Finding a target band gap among crystals that contain silicon

The search covers 16 crystals that contain silicon and looks for a band gap of 1.809 eV ± 0.200 eV. Each candidate gets its own PBE+D3(BJ) calculation in SIESTA. These calculations use structures relaxed earlier with PBEsol.

The following list shows the mean atomic mass, known for all candidates.

| candidate | structure | mean atomic mass (u) |
|---|---|---|
| Mg3ZnSi4O12 | C2 | 22.1 |
| MgSiO3 | C2/c | 20.1 |
| SrGaSiH | P3m1 | 46.6 |
| SiGe3O8 | C2/m | 31.2 |
| Si2N2O | Cmc2_1 | 20.0 |
| SiC | R3m | 20.0 |
| Si3N4 | Fd-3m | 20.0 |
| MgZnSi2O6 | R3 | 24.2 |
| ZnSiO3 | Ibam | 28.3 |
| Si3GeO8 | Immm | 23.7 |
| SnSiO4 | Pmn2_1 | 35.1 |
| SiGeO4 | Pmn2_1 | 27.5 |
| Si3Ge3N8 | C2 | 29.6 |
| Si3PbC4 | Amm2 | 42.4 |
| Si3Ge3N8 | R-3m | 29.6 |
| Mg2SiO4 | P-3m1 | 20.1 |

Among crystals that contain silicon, earlier results show that a higher mean atomic mass mostly goes with a smaller band gap. This guides the choice.

For Si3N4, the first candidate, the calculation gives 3.358 eV. That is too high, so the next candidate has a higher mean atomic mass: ZnSiO3, at 28.3 u. It gives 3.662 eV. Contrary to the guide, the result for ZnSiO3 drifts from the target. The mean atomic mass is only part of the picture. Since the value is too high, we choose SnSiO4, whose mean atomic mass is higher at 35.1 u. Its result is 1.832 eV. That is within the tolerance, so this crystal is the one sought. The search stops here.